## Search among crystals of space group Pm-3n for a prescribed density

Among 15 crystals of space group Pm-3n, one with a density of 5.783 g/cm³, within 0.600 g/cm³, is sought. The density is calculated for one candidate at a time at the PBEsol level with VASP 6.6.1.

Known values of the mean atomic mass are given for all candidates in the following table.

| candidate | mean atomic mass (u) |
|---|---|
| Au | 196.97 |
| NaCl3 | 32.34 |
| As | 74.92 |
| Zr | 91.22 |
| Ru | 101.07 |
| V | 50.94 |
| MgO | 20.15 |
| C | 12.01 |
| V3Si | 45.23 |
| Ge | 72.63 |
| Al | 26.98 |
| Hf | 178.49 |
| Nb3O | 73.68 |
| Pt | 195.08 |
| Pd | 106.42 |

The choice of candidates is guided by earlier results for crystals of space group Pm-3n, in which those with a higher mean atomic mass mostly show a higher density.

A value of 2.699 g/cm³ is obtained for Al, the first candidate. As the result is too low, V is calculated next, its mean atomic mass of 50.94 u being higher. It yields 6.394 g/cm³. The target is estimated at a mean atomic mass of about 46.98 u by a straight line through the last two points, and V3Si, with 45.23 u, is the closest remaining choice. It gives 5.970 g/cm³. With this value, the target of 5.783 g/cm³ is reached, and this crystal was taken as the answer after three runs.